The task is to find the pressure at which FePd (P4/mmm) has a mean nearest-neighbour distance of 2.6134 Å, within 0.0020 Å. I use PBEsol calculations in VASP for it. The available runs cover 0, 2.5, 5, 7.5 and 10 GPa, with nothing in between.

Starting at 2.5 GPa, I get a value of 2.6327 Å. The value so far is too high. Since pressure usually brings the atoms closer together, I move to 7.5 GPa, which gives 2.6130 Å. That is within the tolerance, and the search stops here. Interpolating between the results, I estimate exactly 2.6134 Å at about 7.40 GPa.